**Matching a target transverse speed of sound within a set of elemental crystals**

We want to find, among 10 elemental crystals, one whose transverse speed of sound is 3.61 km/s to within 0.10 km/s. Each candidate is calculated in turn with AM05 in VASP 6.6.1. For each candidate, the volume per atom is known from earlier work, and the table below summarises it.

```
candidate  structure  volume per atom (Å³)
Sr               hcp                53.840
Co               hcp                10.294
Ru               hcp                13.229
C            diamond                 5.606
Ag               fcc                16.641
Fe               fcc                 9.830
Ti               fcc                16.698
Au               fcc                16.912
Al               fcc                16.081
Ge          P4_32_12                20.670
```

Earlier results for elemental crystals show that those with a larger volume per atom mostly have a lower transverse speed of sound, and this guides which candidate to try next.

The first candidate is C, and its transverse speed of sound comes out as 12.21 km/s. Because the result is too high, we choose Ge next, whose volume per atom of 20.670 Å³ is larger. Its value is 2.81 km/s. A straight line through the last two results puts the target at a volume per atom of about 19.388 Å³. Of the remaining candidates, Au comes nearest with 16.912 Å³, and it gives 1.14 km/s. With Au the value moved the wrong way, so factors other than the volume per atom must play a part. The search goes on. Because the result is too low, we choose Fe next, whose volume per atom of 9.830 Å³ is smaller. Its value is 4.50 km/s. From a straight line through the previous two points, the target should correspond to a volume per atom near 11.706 Å³. Co, with 10.294 Å³, is the closest candidate left and comes out at 3.60 km/s. This is the crystal we were looking for, so the search ends here, after five runs.